This workflow searches for the thickness of a film with (110) faces that brings the density of states near the Fermi level of Y4TaN5 (I4) to 0.28 states/eV per atom (tolerance 0.01 states/eV per atom). Each run is an HSEsol calculation in the unnamed plane-wave code. Structural relaxation was carried out separately, using r2SCAN, before the properties were calculated. Runs are possible at 5.3, 10.5, 15.8 and 21.1 Å and at no other setting.

A first calculation at 10.5 Å returns 0.34 states/eV per atom.

Since the value is too high and one run gives no sense of direction, 21.1 Å is tried next. The result is 0.28 states/eV per atom. As this falls within the tolerance, the search is complete after two runs.